The aim is to find the thickness of a film with (10-11) faces at which Hf2CN4 (P-3m1) has an ionisation energy of 5.54 eV, within 0.01 eV. The runs were made with vdW-DF-C09 in SIESTA 5.4.2. Only the settings 5.7, 8.5, 11.3 and 14.2 Å are available for runs.

The search starts at 11.3 Å, with a result of 5.57 eV.

This lies above the target. To see which way the value moves, a second run is made at 14.2 Å, which gives 5.54 eV.

This meets the target of 5.54 eV within the tolerance, and no further runs are needed.